### Screening crystals that contain sulfur for a target density

Among 12 crystals that contain sulfur, which one has a density of 5.033 g/cm³ to within 0.100 g/cm³? I find out by calculating candidates one by one with PBE+D3(BJ), in VASP 6.6.1. The mean atomic mass of each candidate is already known and is listed below.

```json
[
  {"candidate": "GaSb3Te5S", "structure": "R3m", "mean atomic mass (u)": 110.5},
  {"candidate": "WS3", "structure": "P4/ncc", "mean atomic mass (u)": 70.0},
  {"candidate": "P2SeS2", "structure": "Cm", "mean atomic mass (u)": 41.0},
  {"candidate": "InHgSeS", "structure": "P-6m2", "mean atomic mass (u)": 106.6},
  {"candidate": "VMo3Se2S6", "structure": "Pm", "mean atomic mass (u)": 57.4},
  {"candidate": "Sb4Te4SeS", "structure": "Pm", "mean atomic mass (u)": 110.8},
  {"candidate": "In8Se7S", "structure": "P3m1", "mean atomic mass (u)": 94.0},
  {"candidate": "MoSnSe2S2", "structure": "P-6m2", "mean atomic mass (u)": 72.8},
  {"candidate": "Pt4TeSe6S", "structure": "Pm", "mean atomic mass (u)": 117.8},
  {"candidate": "Bi5SbS6", "structure": "P3m1", "mean atomic mass (u)": 113.3},
  {"candidate": "InS", "structure": "P6_3mc", "mean atomic mass (u)": 73.4},
  {"candidate": "HfSnS4", "structure": "C2/m", "mean atomic mass (u)": 70.9}
]
```

Earlier results for crystals that contain sulfur show that those with a higher mean atomic mass mostly have a higher density, and I use this to guide the choice.

The first candidate is P2SeS2, and its density comes out as 3.510 g/cm³. Since the result lies below the target, I choose a candidate with a higher mean atomic mass. It is WS3 (70.0 u), and the result is 4.965 g/cm³. So WS3 is the answer, with 4.965 g/cm³, found in two runs.